## Screening films that contain mercury by ionisation energy

Among 9 films that contain mercury, we look for one with an ionisation energy of 4.33 eV, to within 0.01 eV. Each candidate is calculated in turn, with PBE in the unnamed plane-wave code.

The table lists the mean nearest-neighbour distance of each candidate, as known from earlier calculations.

| candidate | crystal structure | film | mean nearest-neighbour distance (Å) |
|---|---|---|---|
| Cd2Hg2Te3Se(11-20) | R3m | 9.3 Å | 2.742 |
| CdHgTeSe(11-20) | P3m1 | 4.5 Å | 2.653 |
| ZnHg4S5(11-20) | R3m | 8.3 Å | 2.452 |
| Zn2Cd2Hg2Te3S3(010) | – | 9 Å, S at the surface | 2.547 |
| HgTe(10-10) | P3_221 | 5.5 Å | 2.893 |
| MgCd3HgTe5(100) | Imm2 | 7.0 Å | 2.809 |
| ZnHg2TeS2(100) | Imm2 | 4.3 Å | 2.414 |
| Hg5Te3Se2(11-20) | R3m | 4.6 Å | 2.697 |
| Zn2Cd2Hg2Te3Se3(010) | – | 9 Å, Se at the surface | 2.625 |

For films that contain mercury, earlier results suggest a simple rule: a larger mean nearest-neighbour distance mostly means a lower ionisation energy. We follow it here.

Our first calculation, for Zn2Cd2Hg2Te3Se3(010), gives 5.36 eV. That is too high, so next we take a crystal with a larger mean nearest-neighbour distance: HgTe(10-10), whose mean nearest-neighbour distance is 2.893 Å. It gives 4.33 eV. That matches 4.33 eV within the tolerance, so this crystal is our answer.